Which of 15 crystals of space group I4/mmm that contain oxygen has a density of 6.214 g/cm³, within 0.200 g/cm³? To answer this, we run MACE-MPA-0+D3(BJ) calculations in MACE, one candidate at a time. Before the search, we collect the known mean atomic mass of every candidate in a table.

```
candidate      mean atomic mass (u)
AlO                           21.49
NaAgO                         48.95
TlO                          110.19
LiAgO                         43.60
Li2MgTa2O7                    42.67
LiCuO                         28.83
Bi2SeO2                      105.79
Mg4ZnO5                       24.26
Ba4Hf2TiSnO12                 63.24
Nb2O5                         37.97
Nb2PbAs2O9                    49.06
LiAuO                         73.30
Ca4Sb2O                       59.98
La2Hf3Ag2O10                  69.94
Sr3Zr2O7                      46.44
```

Earlier results show a trend for crystals of space group I4/mmm that contain oxygen. When their mean atomic mass is higher, their density is mostly higher as well, so I let this guide the choice.

We start with LiCuO, whose density comes out at 4.227 g/cm³. The value falls short of the target. We therefore try Nb2PbAs2O9, which has a higher mean atomic mass of 49.06 u, and obtain 6.239 g/cm³. This matches 6.214 g/cm³ within the tolerance, so the search ends here after two runs.